Using rSCAN in GPAW, I searched for the pressure at which MgZn2O3 (P6_3mc) has a volume per atom of 11.31 Å³, to within 0.04 Å³. The available runs cover 0, 3, 6 and 12 GPa and nothing in between.

Starting at 0 GPa, I obtain 11.77 Å³. At this point the value was too high, and it is known that pressure lowers the volume per atom. Following that, I tried 6 GPa, which gave 11.32 Å³. This lies close enough to the target of 11.31 Å³, and I stopped after two runs.